### Choosing the biaxial strain in the (0001) plane that gives GeTe (R3m) a target mean nearest-neighbour distance

The aim is to find the biaxial strain in the (0001) plane at which the mean nearest-neighbour distance of GeTe (R3m) reaches 2.8629 Å within 0.0030 Å. Each run uses PBEsol in GPAW. Only the settings -2, -1, 0, +1 and +2 % are available for calculation.

Starting at 0 %, the result is 2.8314 Å. The last result was too low. The relevant physical fact is that stretching a crystal usually moves its atoms apart. Accordingly, +1 % was chosen next. This run gave 2.8461 Å.

A linear estimate from the last two runs places the target near +2.1 %. The run at +2 %, the nearest available setting, gives 2.8611 Å. The deviation from 2.8629 Å is within the tolerance. In total, the search took three runs.

All runs described above are collected in the following table in chronological order.

```json
[
  {"strain (%)": 0, "mean nearest-neighbour distance (Å)": 2.8314},
  {"strain (%)": 1, "mean nearest-neighbour distance (Å)": 2.8461},
  {"strain (%)": 2, "mean nearest-neighbour distance (Å)": 2.8611}
]
```